Determination of the biaxial strain in the (001) plane at which Zn2Si (antifluorite) attains a specified volume per atom

A value of the biaxial strain in the (001) plane is sought for which Zn2Si (antifluorite) has a volume per atom of 16.627 Å³, within 0.020 Å³. The volume per atom is calculated with r2SCAN+D4 using VASP 6.6.1. Calculations are available only at the settings -2, -1, 0, +1 and +2 %.

The first run, at 0 %, gives 16.405 Å³. The current value being too low, the next setting is taken on the side indicated by the fact that stretching a crystal usually gives it more volume. At +1 %, 16.523 Å³ is found.

From a straight line through the two latest points, the target is expected at about +1.9 %. A run at +2 %, the nearest possible setting, gives 16.624 Å³. The target of 16.627 Å³ is thus reached within the tolerance, and the search ends here.